**What strain along [001] under uniaxial stress gives Hf2GeN4 (I-42d) the band gap we are after**

The question is simple: for which strain along [001] under uniaxial stress does the band gap of Hf2GeN4 (I-42d) come to 3.05 eV, within a margin of 0.01 eV? Calculations with DD-RSH-CAM in the unnamed code supply the answer. Before any of these values were calculated, the structures were relaxed using r2SCAN. The calculations can only be run at a fixed set of settings, however: -2.4, -1.2, 0, +1.2 and +2.4 %.

We begin at +2.4 %, which yields 3.20 eV. The search began at an extreme setting, and the result came out too high. That leaves settings on one side only. Trying 0 % next gives 3.14 eV. A straight line through the last two runs reaches the target at about -3.6 %. The nearest available setting is -2.4 %, which gives 3.05 eV. Close enough to the target of 3.05 eV, that result ends the search.